This section determines the biaxial strain in the (001) plane at which Ge2Sn3C (I-4m2) has a density of 5.738 g/cm³, within 0.006 g/cm³, using MACE-MPA-0 in MACE. Runs are restricted to 0, +0.75, +1.5 and +2.25 %, and no intermediate settings can be computed.

Starting at 0 %, the calculation yields 5.852 g/cm³.

Because stretching a crystal usually lowers its density, a value that is too high calls for a move toward +0.75 %. The run there gives 5.812 g/cm³.

Drawing a straight line through the last two results puts the target near +2.14 %, so the next run is at +2.25 %. It gives 5.738 g/cm³.

The target of 5.738 g/cm³ is met within the tolerance, and no further runs are needed.